**Control of band gap in ZnCd3Te2Se2 (Amm2) by strain along [001] under uniaxial stress**

The objective is a band gap of 0.258 eV for ZnCd3Te2Se2 (Amm2), to within 0.005 eV, by adjusting the strain along [001] under uniaxial stress. Each run is an LDA calculation in Quantum ESPRESSO 7.5. The calculations were performed on structures that had been relaxed beforehand with r2SCAN. Calculations are available only at the following settings: -3.6, -2.4, -1.2 and 0 %.

The first run, at 0 %, gives 0.187 eV. The first run, at the extreme setting, fell short of the target. The search is thus confined to one side, and the next run, at -2.4 %, gives 0.246 eV. The change was in the correct direction but insufficient, so the search continues further to -3.6 %, where the value is 0.272 eV. The search ends without a setting that satisfies the tolerance. Between the adjacent settings -3.6 % and -2.4 % the result crosses 0.258 eV, but neither value is close enough. Of the two, -2.4 % comes closest with 0.246 eV. Interpolating linearly, the target would be reached at about -3.0 %.